## Finding the biaxial strain in the (0001) plane at which HfTe2 (CdI2 type) reaches a target Fermi velocity

Target: a Fermi velocity of 5.3 ×10⁵ m/s (tolerance 0.1 ×10⁵ m/s) for HfTe2 (CdI2 type), to be reached by adjusting the biaxial strain in the (0001) plane. Method r2SCAN+D3(BJ), code GPAW. Only the settings -3.6, -2.4, -1.2 and 0 % are available for runs.

Run 1, at 0 %: 3.6 ×10⁵ m/s. Because the first run sat at the edge of the range and its value was too low, the search can only move in one direction. -2.4 % is next and yields 4.8 ×10⁵ m/s. A linear estimate from the last two runs puts the target near -3.4 %. The next run is at -3.6 %, the closest setting available, and gives 5.3 ×10⁵ m/s. This matches the target within tolerance. Three runs in total.

All runs described above are listed below in the order in which they were made.

| strain (%) | mean Fermi velocity (×10⁵ m/s) |
|---|---|
| 0 | 3.6 |
| -2.4 | 4.8 |
| -3.6 | 5.3 |